Screening crystals of space group Pmmn by band gap

Aim: among 12 crystals of space group Pmmn, find one with a band gap of 0.6 eV, within 0.1 eV. Candidates are calculated one by one with PBE in SIESTA. Values of mean nearest-neighbour distance for the candidates come from earlier calculations and are given below.

| candidate | mean nearest-neighbour distance (Å) |
|---|---|
| ZrHfS4 | 2.546 |
| ScAlN2 | 2.096 |
| Li2BrF | 2.251 |
| Au3Pd | 2.865 |
| ZrHfO4 | 2.078 |
| CoCu2Sn | 2.589 |
| ZrHfSe4 | 2.690 |
| CsNa2BO3 | 1.911 |
| InAu3 | 2.979 |
| ZrTiSi2 | 2.632 |
| Cu2SnBi | 2.687 |
| InSb | 3.080 |

Among crystals of space group Pmmn, a larger mean nearest-neighbour distance has mostly gone with a smaller band gap in earlier results. The search uses this as a guide, within crystals of space group Pmmn.

Starting with CoCu2Sn, the result is 0.0 eV. Since the value is too low, Li2BrF is chosen for its smaller mean nearest-neighbour distance of 2.251 Å. Its result is 3.7 eV. On a linear estimate the target needs a mean nearest-neighbour distance of about 2.534 Å. Among the remaining candidates, ZrHfS4 is closest at 2.546 Å. Its result is 0.8 eV. The search ended without a match. The results so far and the rule guiding the search put the mean nearest-neighbour distance of the wanted crystal between 2.546 Å and 2.589 Å. No untried candidate falls in that range. The closest result was that of ZrHfS4, at 0.8 eV.